A crystal with the wanted band gap among crystals of space group Fmm2 that contain sulfur

Using the unnamed code with HSE06, candidates among 10 crystals of space group Fmm2 that contain sulfur are calculated one by one until one has a band gap of 1.4 eV, within 0.1 eV.

From previous calculations, the mean nearest-neighbour distance of each candidate is listed below.

| candidate | mean nearest-neighbour distance (Å) |
|---|---|
| Sn2Se3S | 2.56 |
| CdCu2SnSe2S2 | 2.41 |
| Cu2HgSiSe2S2 | 2.29 |
| Ge2Se3S | 2.43 |
| CdCu2SiSe2S2 | 2.28 |
| ZnAg2GeSe2S2 | 2.37 |
| MgAg2GeSe2S2 | 2.38 |
| ZnCu2SnSe2S2 | 2.37 |
| MgCu2SiSe2S2 | 2.27 |
| CdAg2GeSe2S2 | 2.40 |

Among crystals of space group Fmm2 that contain sulfur, a larger mean nearest-neighbour distance mostly goes with a smaller band gap, according to earlier results. The choice follows this.

Beginning with MgCu2SiSe2S2 gives 2.4 eV.

The result is above target. Next comes CdAg2GeSe2S2, whose mean nearest-neighbour distance is larger at 2.40 Å, and it gives 1.1 eV.

The result is below target. Next comes ZnAg2GeSe2S2, whose mean nearest-neighbour distance is smaller at 2.37 Å, and it gives 1.1 eV.

The result lies below the target. The next candidate therefore has a smaller mean nearest-neighbour distance: Cu2HgSiSe2S2, at 2.29 Å, which gives 1.4 eV.

This crystal fits the target, and the search ends after four runs.